## Finding the biaxial strain in the (111) plane that gives KF (rock salt) a wanted density

For KF (rock salt), we search for the biaxial strain in the (111) plane that yields a density of 2.412 g/cm³, allowing a deviation of 0.005 g/cm³. Each trial is a calculation with PBE in Quantum ESPRESSO 7.5. The calculations, however, can only be carried out at 0, +1.2, +2.4 and +3.6 %, and at no other settings.

The first run, at 0 %, gives 2.445 g/cm³. The result up to this point is too high. It is known that stretching a crystal usually lowers its density, so the setting has to be shifted accordingly, and with +2.4 % the calculation gives 2.381 g/cm³. From the last two points, a straight line hits the target at about +1.2 %. Running at +1.2 %, as close as the settings allow, yields 2.411 g/cm³. That is within the tolerance around the target of 2.412 g/cm³, which brings the search to an end.

For reference, every run discussed so far is collected in the following table, in the order in which it was carried out.

```
strain (%)	density (g/cm³)
0	2.445
2.4	2.381
1.2	2.411
```